Here the isotropic strain is varied until the shortest interatomic distance of Ru (hcp) comes to 2.55 Å, allowing 0.01 Å either way. Each run is a PBEsol calculation in the unnamed plane-wave code. Of all the settings one might want, only -3, -2.5, -2, -1.5, -1, -0.5, 0, +0.5, +1, +1.5, +2, +2.5 and +3 % can actually be computed.

The first run, at +1.5 %, gives 2.67 Å. Here it helps to recall that stretching the lattice lengthens the bonds. The value is currently too high, so the next run uses +1 % and gives 2.66 Å. A linear estimate based on the last two runs suggests -4.50 %. The closest setting is -3 %, and the calculation there gives 2.55 Å. That is within tolerance of the target, so the search stops here.